# Finding the pressure that gives Pd (fcc) a chosen volume per atom

I looked for the pressure at which the volume per atom of Pd (fcc) reaches 15.34 Å³, within 0.04 Å³, by calculating it with PBE in the unnamed code. Only -1, 0, 2.1, 4.5, 9, 22.5 and 30 GPa can be used as settings.

The first run, at -1 GPa, gives 15.42 Å³.

At this point the result was too high. It is known that pressure lowers the volume per atom, so the next run used 4.5 GPa and gave 14.94 Å³.

A straight line through the last two runs reaches the target at about -0.1 GPa. The nearest available setting is 0 GPa, which gives 15.32 Å³.

That is close enough to the target of 15.34 Å³, and no further runs were needed.